### Tuning the volume per atom of TiSiC2 (P3m1) by strain along [1-100] under uniaxial stress

This memo reports a search for the strain along [1-100] under uniaxial stress at which TiSiC2 (P3m1) has a volume per atom of 11.695 Å³, to within 0.007 Å³. All runs use PBE in VASP 6.6.1. Runs are available only at -2.4, -1.6, -0.8 and 0 %.

First, at 0 %: 11.836 Å³. The value so far is too high. Since stretching a crystal usually gives it more volume, the next run moves to −1.6 %, which gives 11.740 Å³. A straight line through the last two runs reaches the target at about −2.35 %. The nearest available setting is −2.4 %, which gives 11.693 Å³. Since this is within tolerance, the search ends after three runs.